Using tblite 0.8.0 with GFN1-xTB, we search for the biaxial strain in the (110) plane giving V2CN (P4/mmm) a maximum zone-centre phonon frequency without LO shift of 515 cm⁻¹, within 4 cm⁻¹. Runs can only be done at -2.4, -1.6, -0.8 and 0 %.

The first run, at 0 %, gives 489 cm⁻¹. Since the opening run used a limiting setting and its value was too low, only one side is left to try. Running -0.8 % next gives 513 cm⁻¹. Since this falls within the tolerance, no further run is needed.